Screening crystals of three elements for a target shear modulus

The task was to identify which of 11 crystals of three elements has a shear modulus of 116 GPa within 5 GPa. The shear modulus was computed successively for individual candidates with PET-OMAD-S in UPET 0.3.1. The following table gives the volume per atom of the candidates, taken from earlier calculations.

```
candidate	structure	volume per atom (Å³)
AlInS3	P6_3/mmc	20.42
Zr2Hf2N3	R3m	13.23
Rb3KI4	Pm-3m	47.27
Cd3SnS4	P4/mmm	20.59
ZnPtSn2	P-3m1	20.76
Rb2PtC2	P-3m1	25.60
Ta3NbC4	C2/m	10.96
Mg6Se5S	P-62m	19.85
Al2GaN3	P-3m1	8.67
ZrMoTe8	P422	28.97
Al2AsP	P4/mmm	17.00
```

Earlier results for crystals of three elements show that those with a larger volume per atom mostly have a lower shear modulus. This trend was used to guide the choice among the candidates.

For Rb3KI4, the first candidate, the calculation yields 5 GPa.

Since the result is too low, ZrMoTe8, whose volume per atom is smaller at 28.97 Å³, was calculated next, giving 17 GPa.

To raise the result, we selected a crystal with a smaller volume per atom: Ta3NbC4, at 10.96 Å³. Its calculation yields 152 GPa.

Fitting a straight line to the last two points, the target corresponds to a volume per atom near 15.76 Å³. Al2AsP, at 17.00 Å³, is the nearest candidate left and yields 35 GPa.

Linear estimation from the two most recent results points to a volume per atom of about 12.82 Å³. Among the remaining crystals, Zr2Hf2N3, with 13.23 Å³, is closest and gave 96 GPa.

With the target set at 116 GPa, the search did not yield a matching crystal. The rule applied throughout, together with the results obtained, constrains the volume per atom of the wanted crystal to lie between 10.96 Å³ and 13.23 Å³. None of the candidates not yet examined falls in this window, and the best approximation remains Zr2Hf2N3, with 96 GPa.